**Tuning the lattice parameter a of MoSi2 (I4/mmm) by varying the pressure**

The task is to find the pressure at which MoSi2 (I4/mmm) has a lattice parameter a of 3.1873 Å, within 0.0030 Å. The calculations are carried out with r2SCAN in the unnamed plane-wave code. The set of available settings is limited to 0, 3, 6 and 12 GPa.

Starting at 0 GPa, we obtain 3.2017 Å. At this stage the value is too high. We know that pressure usually shortens the lattice parameters, so we move to 3 GPa and obtain 3.1862 Å.

As this falls within the tolerance, we stop the search, having made two runs in total. If we interpolate between the runs, exactly 3.1873 Å corresponds to about 2.79 GPa.